Target: a maximum atomic spin moment of 3.207 μB, within 0.060 μB, among 13 crystals of space group Pmmm that contain platinum. Candidates are calculated one at a time with PBEsol in VASP. Earlier calculations give the following values of density of states near the Fermi level for the candidates.

| candidate | DOS within 0.2 eV of the Fermi level (states/eV per atom) |
|---|---|
| Fe2Ni2Pt3Ir | 0.9 |
| Mn2Zn4FePt | 0.6 |
| MnFeCo5Pt | 1.5 |
| Fe2Ni2CuPt3 | 0.9 |
| Fe3Ni4Pt | 0.9 |
| Mn2Ni5Pt | 1.1 |
| Fe2CoPt | 1.1 |
| CoNiPdPt | 1.4 |
| Fe2Co3Ni2Pt | 0.8 |
| CoNiCuPt | 1.4 |
| Fe2Ni5Pt | 0.8 |
| FeCoPdPt | 0.8 |
| CoNi2Pt | 1.2 |

For crystals of space group Pmmm that contain platinum, earlier results indicate that maximum atomic spin moments mostly fall as densities of states near the Fermi level rise. Candidates are chosen accordingly. The search begins with Fe2Co3Ni2Pt, which gives 2.795 μB. That is too low. Next comes a crystal with a lower density of states near the Fermi level: Mn2Zn4FePt, at 0.6 states/eV per atom. It gives 3.174 μB. This crystal matches the target of 3.207 μB. The search ends after two runs.